Reaching a set mean nearest-neighbour distance in Si3GeC2 (I-4m2) by changing the strain along [110] under uniaxial stress

For Si3GeC2 (I-4m2), which strain along [110] under uniaxial stress brings the mean nearest-neighbour distance to 1.9946 Å, within 0.0005 Å? We calculate it with PBEsol, using VASP 6.6.1. Only -1.6, -0.8, 0, +0.8 and +1.6 % are possible settings for a run here.

The first calculation is at -1.6 %, and it gives 1.9837 Å.

So far the result is too low. The physics helps here: stretching a crystal usually moves its atoms apart. Following that, we run 0 % and obtain 1.9887 Å.

A straight line through the last two runs reaches the target at about +1.89 %. The nearest available setting is +1.6 %, and it gives 1.9946 Å.

The result matches 1.9946 Å within the tolerance, which ends the search after three runs.

All the runs so far appear below, from first to last.

\begin{tabular}{lr}
\hline
strain (\%) & mean nearest-neighbour distance (Å) \\
\hline
-1.6 & 1.9837 \\
0 & 1.9887 \\
1.6 & 1.9946 \\
\hline
\end{tabular}